# Memo: band gap requirement and candidate selection among crystals that contain tin

This memo reports a search among 10 crystals that contain tin for one with a band gap of 0.81 eV, to within 0.05 eV. Candidates are calculated one after another with HSE06@PBE using GPAW. Structures used here had been relaxed beforehand with rVV10.

Already available for all candidates is the mean atomic mass, shown below.

| candidate | mean atomic mass (u) |
|---|---|
| SnPbSeS (Pmn2_1) | 109 |
| CdSnBr4 (P4/nmm) | 92 |
| SnSeS (P3m1) | 77 |
| GeSn3O4 (P4mm) | 62 |
| SnPbBr4 (P4/nmm) | 108 |
| GeSnSe2 (Pmc2_1) | 87 |
| Sn4NClF4 (Cm) | 60 |
| Pt3SnSe4S4 (P2/m) | 96 |
| BaSnO2 (Cmc2_1) | 72 |
| Ge4Sn4Te9S3 (P1) | 100 |

Guided by earlier results for crystals that contain tin, where a higher mean atomic mass mostly came with a smaller band gap, the search picks candidates accordingly.

Starting with GeSnSe2 gives a band gap of 1.15 eV. Next, Ge4Sn4Te9S3, picked for its higher mean atomic mass of 100 u because the last value was too high. It returns 0.75 eV. A straight line through the last two results puts the target at a mean atomic mass of about 98 u. Of the remaining candidates, Pt3SnSe4S4 comes nearest (96 u), and it gives 0.57 eV. Pt3SnSe4S4 goes against the rule of thumb, showing that mean atomic mass does not fully determine the result. Further candidates follow. With the result too low, the search moves to CdSnBr4, whose mean atomic mass is 92 u, a lower value. It yields 0.80 eV. The crystal meets the requirement, so no further candidates are checked. Total: four runs.